Selecting a crystal with a target Debye temperature from crystals that contain nitrogen

Among 13 crystals that contain nitrogen, the aim was to find one with a Debye temperature of 586.66 K within 9.00 K. The Debye temperature was calculated for one candidate at a time with SevenNet-0 in SevenNet 0.13.0.

The mean atomic mass was already known for every candidate and is listed below.

```json
[
  {"candidate": "Y3Sc2InN6 (Cm)", "mean atomic mass (u)": 46.29},
  {"candidate": "Ti2NbN3 (P-3m1)", "mean atomic mass (u)": 38.44},
  {"candidate": "TiTaCN (P-6m2)", "mean atomic mass (u)": 63.71},
  {"candidate": "Mg2SiSnN4 (P2_1)", "mean atomic mass (u)": 31.43},
  {"candidate": "Nb6CN2 (P312)", "mean atomic mass (u)": 66.38},
  {"candidate": "Y3InN4 (R-3m)", "mean atomic mass (u)": 54.70},
  {"candidate": "Al3GaIn2N6 (P1)", "mean atomic mass (u)": 38.70},
  {"candidate": "HfNb2CN2 (P3m1)", "mean atomic mass (u)": 67.39},
  {"candidate": "HfVN2 (Pmmm)", "mean atomic mass (u)": 64.36},
  {"candidate": "Zr3MoN4 (P-6m2)", "mean atomic mass (u)": 53.21},
  {"candidate": "Hf5GeN8 (Pm)", "mean atomic mass (u)": 76.94},
  {"candidate": "ZrHf3N4 (Cmmm)", "mean atomic mass (u)": 85.34},
  {"candidate": "Y3InP3N (P4/mmm)", "mean atomic mass (u)": 61.06}
]
```

For crystals that contain nitrogen, previous results indicated that a higher mean atomic mass was mostly accompanied by a lower Debye temperature. This trend was used to choose the next candidate. A first calculation for ZrHf3N4 yielded a Debye temperature of 410.70 K. Since the value fell short of the target, the next candidate had a lower mean atomic mass. This was Y3InN4 (54.70 u), which gave 424.47 K. The next candidate, Mg2SiSnN4, was chosen for its lower mean atomic mass of 31.43 u, because the previous value was too low. It gave 591.61 K. This matched the target of 586.66 K within the tolerance, so this crystal was the one being looked for.